An elastic constant C12 of 52.40 GPa is wanted, within 3.00 GPa. The candidates are 12 crystals with the rock-salt structure. Each is calculated in turn, with PBE in CP2K. Earlier calculations give the following values of mean nearest-neighbour distance for the candidates.

```
candidate	mean nearest-neighbour distance (Å)
GaN	2.142
LaN	2.665
NbGe	2.638
TiSi	2.544
CdTe	3.078
CrTe	2.861
NbP	2.540
MgSe	2.776
LaSb	3.280
ZrS	2.618
YAs	2.917
NaCl	2.863
```

Earlier results are available for crystals with the rock-salt structure. They show that those with a larger mean nearest-neighbour distance mostly have a lower elastic constant C12, and the candidates are chosen accordingly.

1. A first calculation is made for CdTe. It gives 29.22 GPa.
2. The value is too low. The next candidate, YAs, has a smaller mean nearest-neighbour distance (2.917 Å). For it, 24.95 GPa is obtained.
3. Against the rule of thumb, YAs led away from the target. Clearly, the mean nearest-neighbour distance does not decide everything. Further candidates are tried. We are below the target, so we move to a smaller mean nearest-neighbour distance and take NbGe (2.638 Å). The result is 44.65 GPa.
4. From a straight line through the last two results, about 2.528 Å is expected for the mean nearest-neighbour distance. NbP is nearest among those left, with 2.540 Å. It gives 50.96 GPa.

This crystal meets the requirement. The search is finished after four runs.